# Searching among crystals that contain tellurium for a prescribed band gap

We seek, among 11 crystals that contain tellurium, a crystal with a band gap of 1.31 eV to within 0.06 eV. Each candidate is calculated in turn with PBEsol+D3, using GPAW. Before these calculations were made, the structures had been relaxed with a different method, r2SCAN.

For guidance we have the mean atomic mass of each candidate, which is known in advance and given in the following table.

| candidate | mean atomic mass (u) |
|---|---|
| SrTe2O6 (Cmcm) | 48.8 |
| Zn4Te3Se (P-4m2) | 90.4 |
| ZnInBiTe (R3m) | 129.2 |
| Cd2TeSe (P-4m2) | 107.8 |
| Zn3CdTe2Se2 (P3m1) | 90.2 |
| MgZnTe2 (P-4m2) | 86.2 |
| In4CuAgAs2Te4 (C222) | 107.6 |
| BeCd5Te4Se2 (P3m1) | 103.3 |
| CdHgTeS (R3m) | 118.2 |
| ZnCd2Hg3Te6 (P3m1) | 138.1 |
| Cd6TeSe4S (Cm) | 95.8 |

Earlier results for crystals that contain tellurium show that those with a higher mean atomic mass mostly have a smaller band gap. This guides the choice among the candidates. Taking SrTe2O6 as the first candidate, we obtain a band gap of 2.00 eV. As the last result is too high, we move to Zn3CdTe2Se2, whose mean atomic mass is higher at 90.2 u, and obtain 0.00 eV. Since the result falls short of the target, we turn to a lower mean atomic mass and take MgZnTe2, with 86.2 u, which gives 1.49 eV. The search ends after three runs without a crystal that meets the requirement. Both the values obtained and the guiding rule indicate that a mean atomic mass between 86.2 u and 90.2 u would be needed, yet no untried candidate has a mean atomic mass in that range. Of the crystals examined, MgZnTe2 came nearest, with 1.49 eV.